### Selecting from films that contain tellurium by ionisation energy

Calculations with PBE+D3(BJ) in GPAW 26.7.0 were run on 11 films that contain tellurium, one at a time, to find one whose ionisation energy reached 4.89 eV within 0.03 eV. The calculations started from structures already relaxed with PBEsol.

The band gap of each candidate was already known from earlier calculations:

| candidate | crystal structure | film | band gap (eV) |
|---|---|---|---|
| MgZnTe2(11-20) | P3m1 | 8.8 Å | 2.30 |
| ZnTe(10-10) | P6_422 | 13.5 Å | 0.81 |
| Cd4TeSe3(10-10) | – | 15 Å, Te at the surface | 0.69 |
| LiInTe2(11-20) | P3m1 | 9.0 Å | 1.14 |
| AgInTe2(11-20) | R3m | 6.9 Å | 0.37 |
| In2Te5(100) | I4/m | 8.0 Å | 1.22 |
| AlCuTe2(110) | I-42d | 8.5 Å | 0.86 |
| Zn2TeSe(10-10) | – | 7 Å, Se at the surface | 1.89 |
| Al2TeC(11-20) | R3m | 9.1 Å | 0.46 |
| HgTe(10-10) | P3_121 | 10.4 Å | 0.42 |
| MgZnHgTe3(11-20) | P3m1 | 9.0 Å | 1.53 |

For films that contain tellurium, earlier results showed band gap and ionisation energy rising together: where the band gap was larger, the ionisation energy was mostly higher as well. The candidates were chosen accordingly.

Run 1 was on MgZnTe2(11-20). The ionisation energy came to 5.59 eV. Result too high. Moved to a smaller band gap with LiInTe2(11-20) (1.14 eV): 5.52 eV. The last result was above the target. Next was AgInTe2(11-20), chosen for its smaller band gap of 0.37 eV, and it gave 4.90 eV. The value fell within the tolerance, so the search ended with this crystal.